# The volume per atom of crystals of three elements and the choice of a suitable crystal

Among 13 crystals of three elements, one is sought whose volume per atom equals 13.099 Å³ within 0.600 Å³. The candidates are calculated one after the other with PBE in GPAW. The following table gives the mean atomic mass of all candidates, as known beforehand.

| candidate | structure | mean atomic mass (u) |
|---|---|---|
| ZrMoN2 | R-3m | 54 |
| HgPb2S3 | P-3m1 | 119 |
| ScGaN2 | P-4m2 | 36 |
| MgGeP2 | I-42d | 40 |
| YTeF | P4/nmm | 79 |
| MgZnO2 | P4/mmm | 30 |
| Ta2NbC3 | I4/mmm | 82 |
| Al3InAs4 | P-43m | 62 |
| MgCr4Te8 | R-3m | 96 |
| Cd3Te2S | Cm | 104 |
| Si3Ge4Pb | P-43m | 73 |
| PdMoSi | half-Heusler | 77 |
| AlCo2Ru | Heusler | 61 |

The choice is guided by earlier results for crystals of three elements: where the mean atomic mass is higher, the volume per atom is mostly larger as well. For YTeF, the first candidate, the calculation gives 20.752 Å³. Since the value is too high, a candidate with a lower mean atomic mass is chosen, namely ZrMoN2 (54 u). The calculation gives 11.026 Å³. The last two results, joined by a straight line, point to a mean atomic mass of about 59 u. The nearest candidate left is AlCo2Ru (61 u), which gives 12.546 Å³. The result matches the target of 13.099 Å³ within the tolerance, so this crystal is the one looked for, found after three runs.